### Selection of crystals of space group Pm with a given mean nearest-neighbour distance

The aim is to find, among 12 crystals of space group Pm, one with a mean nearest-neighbour distance of 2.516 Å within 0.010 Å. Candidates are calculated one after the other with Stillinger-Weber in LAMMPS 22 Jul 2025.

The table below gives the known mean atomic mass of every candidate.

```
candidate      mean atomic mass (u)
ZnCd4HgTe6                    123.4
ZnCdHg2S4                      88.4
Zn3HgTe2Se2                   101.2
Zn2TeSe                        84.3
Zn7HgTe8                      104.9
ZnHg3TeSe2S                   123.1
Cd2Hg2Te3Se                   136.0
Zn4Cd4TeSe3S4                  75.2
ZnCd2HgSe4                    100.8
Zn2Hg4Te3SeS2                 121.6
ZnCd3Se4                       89.8
Zn8Cd2TeSe4S5                  67.6
```

For crystals of space group Pm, earlier results indicate that the mean nearest-neighbour distance is mostly larger where the mean atomic mass is higher. The choice of candidates follows this. The search begins with Cd2Hg2Te3Se. Its mean nearest-neighbour distance is 2.718 Å. Being above the target, this calls for a lower mean atomic mass. ZnCd3Se4, at 89.8 u, gives 2.540 Å. From a straight line through the two latest results, the target corresponds to a mean atomic mass of roughly 83.6 u. Among the remaining crystals, Zn2TeSe (84.3 u) is closest. Its result is 2.510 Å. With a result inside the tolerance, this is the crystal sought, found after three runs.